For Si (diamond), which biaxial strain in the (001) plane brings the maximum zone-centre phonon frequency without LO shift to 505.5 cm⁻¹? We accept a result within 0.7 cm⁻¹. Calculations are done with SCC-DFTB, using DFTB+. Only -2, -1, 0, +1 and +2 % can be used as settings.

We start at +2 %. The result is 499.8 cm⁻¹. As the first run was made at an end of the range and fell short, there is just one direction left to explore. Trying +1 % gives 502.8 cm⁻¹.

From the last two runs, a linear estimate gives about +0.1 %. The closest setting we can use is 0 %. This gives 505.4 cm⁻¹. The result lies within the tolerance, so the search is over.